We want the share of Na replaced by Li at which NaNO2 (Imm2) has a lattice parameter c of 5.33 Å, give or take 0.03 Å. To find it we run PBE calculations with VASP. Now, runs can be done at 0, 33.3, 66.7 and 100 %, but not at any other setting.

We start at 100 %, which gives 5.06 Å. An extreme setting was tried first, and its value is too low. The search therefore moves to the remaining side, starting with 66.7 %, which yields 5.34 Å. So we have hit the target of 5.33 Å within the tolerance, and it took two runs in total.